### Searching crystals that contain boron for a given minimum optical phonon frequency

Find which of 10 crystals that contain boron has a minimum optical phonon frequency within 10.00 cm⁻¹ of 82.05 cm⁻¹. Each candidate is calculated in turn, using r2SCAN in VASP 6.6.1. The following table lists the volume per atom for each candidate, taken from earlier calculations.

\begin{tabular}{lr}
\hline
candidate & volume per atom (Å³) \\
\hline
GaBAs2 (R3m) & 18.14 \\
GaBSbAs (R3m) & 20.52 \\
B3PN2 (Imm2) & 7.72 \\
VB2 (P6/mmm) & 7.77 \\
InBN2 (P3m1) & 10.56 \\
GaBAs2 (P-4m2) & 17.97 \\
AgBO2 (I-42d) & 9.25 \\
InB3N4 (P3m1) & 7.98 \\
TlCu2BSe4 (I-4) & 21.09 \\
InB2PN2 (P3m1) & 11.12 \\
\hline
\end{tabular}

Among crystals that contain boron, a larger volume per atom has mostly gone with a lower minimum optical phonon frequency in earlier results, and we use this to choose.

1. Starting with InB3N4, the calculated minimum optical phonon frequency is 119.47 cm⁻¹.
2. The value is too high. Moving to a larger volume per atom, AgBO2 (9.25 Å³) gives 108.06 cm⁻¹.
3. A linear estimate from the last two results gives a volume per atom of roughly 12.15 Å³. The closest remaining candidate is InB2PN2, at 11.12 Å³, which gives 124.67 cm⁻¹.
4. For InB2PN2 the value moved the wrong way, so the volume per atom is clearly not the only factor. The search carries on. Since the value exceeds the target, we choose a larger volume per atom: GaBAs2 (R3m) (18.14 Å³), which gives 88.71 cm⁻¹.

This is the crystal we were looking for, so the search ends here.